Which of 15 crystals that contain gallium has an effective electron mass of 0.093 mₑ, within 0.020 mₑ? The effective electron mass is calculated with PBE in VASP 6.6.1, one candidate at a time. For each candidate, the band gap is already known from earlier calculations and is given below.

\begin{tabular}{lr}
\hline
candidate & band gap (eV) \\
\hline
Al2GaSb3 (I-4m2) & 0.6 \\
Al2GaN3 (Pm) & 3.0 \\
MgGaInO4 (Imma) & 2.1 \\
AlGaIn4AsP5 (Cm) & 0.6 \\
GaHgO2 (Cmmm) & 0.3 \\
GaIn5P6 (P-4m2) & 0.5 \\
AlGa4N5 (Cm) & 2.0 \\
ScAlGaBiO6 (R3) & 3.1 \\
AlGaIn2P4 (Pmm2) & 1.2 \\
Ga2HgTe4 (I-4) & 0.6 \\
Ga6As5P (P3m1) & 0.3 \\
GaBiO3 (R-3c) & 2.4 \\
LiGaSn2O6 (R3) & 1.9 \\
Al5GaIn2O12 (P1) & 2.8 \\
CaGaGeH (P3m1) & 0.5 \\
\hline
\end{tabular}

Earlier results for crystals that contain gallium show that those with a larger band gap mostly have a larger effective electron mass. This guides the choice of the next candidate. The first result is that of GaBiO3: 0.450 mₑ. With the value too high, a candidate with a smaller band gap follows. Al2GaSb3, whose band gap is 0.6 eV, gives 0.048 mₑ. The result is too low. Turning to a larger band gap, the next candidate is AlGaIn2P4 (1.2 eV), which gives 0.104 mₑ. This crystal is the one that was looked for, and the search ends after three runs.